The question was at which biaxial strain in the (0001) plane NbMoS4 (P-6m2) would have a volume per atom of 18.4 Å³, to within 0.1 Å³. Calculations with LDA in GPAW 26.7.0 were used to answer it. For this question, the available settings were 0, +1, +2 and +3 %, and each run used one of these values.

The search began at +1 %, with a result of 17.8 Å³. At this point the value was too low. From physics, stretching a crystal usually gives it more volume. Following this, +3 % was run next and gave 18.4 Å³. This met the target of 18.4 Å³ within the tolerance, so the search was complete.